**Selection of crystals that contain zinc with a given Young's modulus**

We search 14 crystals that contain zinc for a Young's modulus of 19.2 GPa, within 2.0 GPa, calculating one candidate at a time with PET-MAD-S 1.6 in UPET.

Earlier calculations give the volume per atom for every candidate, as shown in the following table.

```
candidate            volume per atom (Å³)
ZnAl2P2I2 (P1)                     27.545
ZnBeGeSnP4 (Aem2)                  20.081
MgZnCd2Te4 (P-4m2)                 33.029
Zn6CdTe4Se3 (R3m)                  26.817
LuYZnOs (F-43m)                    19.917
ZnCd4S5 (Imm2)                     24.077
ZnAg2GeTe2Se2 (P1)                 27.600
Zn4TeSeS2 (Amm2)                   22.508
ZnCu2PbSe2S2 (Fmm2)                22.284
Mg2ZnHgTe3S (Pmm2)                 29.825
K6ZnTe4 (P6_3mc)                   38.800
Zn2Cd3HgTe6 (P1)                   32.824
MgZn3Cd2Hg2Se8 (Cm)                26.293
CdZnS2 (R3m)                       22.359
```

The choice is guided by earlier results for crystals that contain zinc, in which a larger volume per atom mostly coincides with a lower Young's modulus.

Starting with Zn6CdTe4Se3, the result is 61.9 GPa. Being above the target, this calls for a larger volume per atom. K6ZnTe4, at 38.800 Å³, gives 20.3 GPa. The crystal matches the target value 19.2 GPa within the tolerance, which ends the search.